Control of the mean nearest-neighbour distance of InSe (single layer) by biaxial strain in its plane

At which biaxial strain in its plane does the mean nearest-neighbour distance of InSe (single layer) reach 2.658 Å, within 0.001 Å? We answer this with TPSS calculations in VASP 6.6.1. Calculations are available only at -1.5, -0.75, 0, +0.75 and +1.5 %.

Starting at 0 % gives 2.673 Å. The result so far is too high. Given that stretching a crystal usually moves its atoms apart, -1.5 % is run next and yields 2.659 Å. This satisfies the tolerance, and the search is complete after two runs.